A screen of sheets that contain sulfur by minimum direct gap

The question here is which of 8 sheets that contain sulfur reaches a minimum direct gap of 1.76 eV, within 0.02 eV. Candidates are calculated one after the other with RPBE, using VASP. Previous calculations provide the mean nearest-neighbour distance of each candidate. They are summarised in the table below.

```
candidate  mean nearest-neighbour distance (Å)
GeSeS                                     2.51
MoTeS                                     2.54
Ga2SeS                                    2.45
W2TeS3                                    2.48
SnSeS                                     2.68
WS2                                       2.43
In2SeS                                    2.64
Mo2TeS3                                   2.47
```

Within sheets that contain sulfur, previous results show an opposite trend between the two properties: as the mean nearest-neighbour distance increases, the minimum direct gap mostly decreases. The next candidate is chosen with this in mind.

SnSeS is calculated first, with a result of 1.40 eV.

To bring the result up, the search picks a crystal with a smaller mean nearest-neighbour distance: In2SeS (2.64 Å). It gives 1.47 eV.

By a linear estimate from the last two results, the target corresponds to a mean nearest-neighbour distance near 2.47 Å. The closest remaining candidate is Mo2TeS3 (2.47 Å), which yields 1.41 eV.

Mo2TeS3 did not follow the rule of thumb: its result lies further from the target. The mean nearest-neighbour distance is therefore not all that matters. The search goes on. To bring the result up, the search picks a crystal with a smaller mean nearest-neighbour distance: WS2 (2.43 Å). It gives 1.75 eV.

This is the crystal that was looked for, found after four runs.